We have 13 crystals of three elements to choose from. We want one with a band gap of 2.51 eV, give or take 0.20 eV. Each candidate is calculated in turn with HSE06@PBE in GPAW 26.7.0. Before these calculations, the structures had been relaxed with PBE.

Here is the mean atomic mass of each candidate. These values are already known.

| candidate | mean atomic mass (u) |
|---|---|
| YInN2 (R-3m) | 57.94 |
| CaLiAs (P-62m) | 40.65 |
| GeSe4C (Cc) | 66.75 |
| Mg3Zn5O8 (Amm2) | 32.99 |
| LaAlO3 (R-3c) | 42.78 |
| Ba2MgBr6 (P-3m1) | 86.49 |
| LiSbTe2 (R3m) | 95.97 |
| MgSnO3 (R32) | 38.20 |
| SiAs2O5 (Cmc2_1) | 32.24 |
| SrCaSn (Pnma) | 82.14 |
| Zn2CdS3 (R3) | 56.56 |
| Li3AsO4 (Pmn2_1) | 19.97 |
| Li2AgF3 (C2/m) | 29.79 |

To choose, we use what earlier results show for crystals of three elements. Those with a higher mean atomic mass mostly have a smaller band gap.

We begin with MgSnO3 and get 3.77 eV. Too high. The next candidate should have a higher mean atomic mass. We choose YInN2, whose mean atomic mass is 57.94 u, and get 2.49 eV. This is the crystal we were looking for.